### Looking through crystals that contain yttrium to match a required effective electron mass

The question was which of 8 crystals that contain yttrium would reach an effective electron mass of 0.526 mₑ, to within 0.050 mₑ. To answer it, the effective electron mass was calculated for one candidate after another with PW91, using VASP 6.6.1. For the geometry, structures that had previously been relaxed with PBE were used.

From earlier calculations, the band gap of every candidate was already known. These values are listed below.

```
candidate	band gap (eV)
LuYGa2O6 (P4/mmm)	2.87
La2YScO6 (R3)	4.37
LuYSc2O6 (P4/mmm)	2.50
YNbO4 (P2_1)	2.89
LaY2ScO6 (R3)	4.31
CsYSO (Pmm2)	1.50
YTaO4 (P2_1)	3.14
LuYO3 (I4/mcm)	2.65
```

The choice was guided by earlier results for crystals that contain yttrium, in which a larger band gap was mostly found together with a larger effective electron mass.

I started with YNbO4, which gave 1.998 mₑ.

This was too high, so a crystal with a smaller band gap was chosen next: CsYSO, whose band gap was 1.50 eV. It gave 0.450 mₑ.

The value was too low. The next candidate therefore had a larger band gap: LuYSc2O6, with 2.50 eV, which gave 0.544 mₑ.

The result was within the tolerance, so this crystal was the one looked for.